The question is at what biaxial strain in the (001) plane the density of SrO (rock salt) reaches 5.020 g/cm³, to within 0.010 g/cm³. It is answered by calculations with PET-OMat-S in UPET. Only -3, -2, -1 and 0 % are on offer as run settings.

Starting at 0 %, the result is 4.884 g/cm³. −1 % was chosen next because stretching a crystal usually lowers its density and the last value was too low. It comes out at 4.954 g/cm³.

A straight line through the last two runs reaches the target at about −1.9 %. The nearest setting available is −2 %, which gives 5.024 g/cm³. That is within the tolerance of the target, so the search stops here after three runs.